**Candidates among crystals of space group P-6m2 that contain chlorine for a required bulk modulus**

The question is which of 10 crystals of space group P-6m2 that contain chlorine has a bulk modulus of 16.08 GPa, within 1.00 GPa. Candidates were calculated one after another with MACE-MPA-0 using MACE. The following table gives the mean nearest-neighbour distance of the candidates, taken from earlier calculations.

| candidate | mean nearest-neighbour distance (Å) |
|---|---|
| Na3BrCl2 | 2.909 |
| Mn2PCl | 2.461 |
| Tl3BrCl2 | 3.309 |
| Cs3ICl2 | 3.601 |
| Tl3ICl2 | 3.342 |
| Mg2PCl | 2.581 |
| CaCdAsCl | 2.712 |
| KSr2AsCl2 | 3.134 |
| CsBa2AsCl2 | 3.376 |
| K3ICl2 | 3.289 |

Earlier results for crystals of space group P-6m2 that contain chlorine show that those with a larger mean nearest-neighbour distance mostly have a lower bulk modulus. This relation was used to guide the choice of candidates.

The first candidate is Na3BrCl2, whose bulk modulus was calculated as 20.30 GPa. Too high a result led to the choice of a crystal with a larger mean nearest-neighbour distance, namely KSr2AsCl2 (3.134 Å), which yielded 22.16 GPa. For KSr2AsCl2, the value departed from the target, showing that the mean nearest-neighbour distance is not all that matters. The search went on. A crystal with a larger mean nearest-neighbour distance was needed after this high value, and K3ICl2, at 3.289 Å, was calculated, giving 16.59 GPa. Since the result corresponds to the target of 16.08 GPa, this crystal was taken as the one sought.